## Screening crystals of three elements for minimum direct gap

The target is a minimum direct gap of 2.65 eV, within 0.08 eV, among 9 crystals of three elements. Each candidate is calculated in turn with r2SCAN, using VASP. Below, the formation energy of each candidate is given as found in earlier calculations.

| candidate | formation energy (eV/atom) |
|---|---|
| ZrAl2Ru (F-43m) | -0.58 |
| Hf2N2O (C2/m) | -2.51 |
| Ca2TaN3 (C2/m) | -1.47 |
| Al3InO6 (Pm) | -2.72 |
| Mg4Cd3O7 (Imm2) | -2.15 |
| GaCuSe2 (R-3m) | -0.30 |
| AlGa4Sb5 (Imm2) | -0.23 |
| HfPdSi (half-Heusler) | -0.80 |
| ZnPb2O3 (C2/m) | -1.27 |

In earlier results for crystals of three elements, crystals whose formation energy is higher mostly had a smaller minimum direct gap. The search follows this rule within the family.

The search opens with HfPdSi, whose minimum direct gap comes out as 1.77 eV.

The value is below the target. A candidate with a lower formation energy, Mg4Cd3O7 at -2.15 eV/atom, gives 1.70 eV.

Against expectation, the result for Mg4Cd3O7 moves away from the target, so formation energy is not the only influence. Since the result falls short of the target, Al3InO6 follows, its formation energy being lower at -2.72 eV/atom. The result is 2.66 eV.

This crystal matches the target of 2.65 eV and is the one that was looked for. The search ends after three runs.